This search concerns GaAlN2 (P3m1): which share of Ga replaced by B brings its volume per atom to 9.0 Å³, within 0.1 Å³? Each run is a calculation with r2SCAN in VASP 6.6.1. The runs are restricted to the settings 0, 33.3, 66.7 and 100 %. Intermediate values cannot be computed.

At 33.3 %, the first calculation yields 9.8 Å³.

The result exceeds the target. To find which way to go, a further run is made at 66.7 %, which gives 8.9 Å³.

This agrees with the target of 9.0 Å³ within the tolerance. The search stops.